Screening point defects in crystals that contain potassium for a target maximum gap near the Fermi level

We search 9 point defects in crystals that contain potassium for a maximum gap near the Fermi level of 1.2 eV. The tolerance is 0.1 eV. Candidates are calculated one after the other with LDA in VASP.

For each candidate, the distance to the site's neighbours is known from earlier calculations. The values are as follows.

```json
[
  {"candidate": "KScO2", "crystal structure": "R-3m", "defect": "Eu-doped, cell of 28 atoms", "mean distance to neighbours (Å)": 2.522},
  {"candidate": "KLaTi2O6", "crystal structure": "P4/mmm", "defect": "8.33% N", "mean distance to neighbours (Å)": 1.927},
  {"candidate": "KNbO3", "crystal structure": "P4mm", "defect": "25% W, +2.25% biaxial strain in the (001) plane", "mean distance to neighbours (Å)": 1.953},
  {"candidate": "RbKIBr", "crystal structure": "R3m", "defect": "Te-doped, cell of 28 atoms", "mean distance to neighbours (Å)": 3.469},
  {"candidate": "K2BrCl", "crystal structure": "R-3m", "defect": "25% Se", "mean distance to neighbours (Å)": 3.164},
  {"candidate": "K2TaNbO6", "crystal structure": "P4/mmm", "defect": "Ti-doped, cell of 40 atoms", "mean distance to neighbours (Å)": 1.971},
  {"candidate": "K2PtS2", "crystal structure": "Immm", "defect": "Cu-doped, cell of 35 atoms", "mean distance to neighbours (Å)": 2.299},
  {"candidate": "KNaH2", "crystal structure": "P4/mmm", "defect": "10% Sr", "mean distance to neighbours (Å)": 2.433},
  {"candidate": "RbKCl2", "crystal structure": "P4/mmm", "defect": "Cu-doped, cell of 32 atoms", "mean distance to neighbours (Å)": 2.882}
]
```

The choice follows a trend from earlier results for point defects in crystals that contain potassium: where the distance to the site's neighbours is larger, the maximum gap near the Fermi level is mostly larger.

The first candidate is Ti-doped K2TaNbO6. Its maximum gap near the Fermi level comes out at 1.5 eV. This is too high, so a crystal with a smaller distance to the site's neighbours is next: KLaTi2O6 with 8.33% N, with 1.927 Å. It gives 1.2 eV. This crystal matches the target of 1.2 eV. No further candidates are needed.